This search looks for a crystal with an electron affinity of 1.648 eV, within 0.100 eV, among 12 films that contain aluminium. Each candidate is calculated separately with PBE as implemented in SIESTA. The crystal structures had been relaxed beforehand with PBEsol.

For each candidate, the band gap from earlier calculations is given in the following table.

| candidate | crystal structure | film | band gap (eV) |
|---|---|---|---|
| Al6SbAs5(10-10) | P31m | 6.1 Å | 0.77 |
| AlGaSbP(11-20) | R3m | 6.1 Å | 0.00 |
| YAl2InN4(11-20) | R3m | 4.7 Å | 1.03 |
| Al2O3(0001) | R-3c | 8.7 Å | 5.00 |
| AlP(110) | – | 10 Å, P at the surface | 0.95 |
| AlAuO2(11-20) | R-3m | 5.8 Å | 0.82 |
| AlH3(11-20) | R-3c | 6.6 Å | 2.27 |
| La2ScAlO6(11-20) | R-3 | 11.1 Å | 3.80 |
| Al3In2As4P(010) | Imm2 | 4.1 Å | 1.71 |
| AlGaAsP(010) | Pmc2_1 | 6.8 Å | 1.21 |
| AlGaO3(0001) | R-3 | 13.3 Å | 3.82 |
| GaAlAs2(11-20) | – | 8 Å, As at the surface | 1.12 |

Earlier results show that for films that contain aluminium the electron affinity is mostly smaller when the band gap is larger. The choice of candidates follows this trend.

The search begins with YAl2InN4(11-20), which gives 3.106 eV.

This is above the target, so a crystal with a larger band gap is taken next: La2ScAlO6(11-20), with a band gap of 3.80 eV. It gives 1.992 eV.

The last two results, taken on a straight line, reach the target at a band gap of approximately 4.66 eV. The candidate closest to this value is Al2O3(0001) (5.00 eV), for which the result is 1.640 eV.

This lies within the tolerance, which identifies this crystal as the one sought.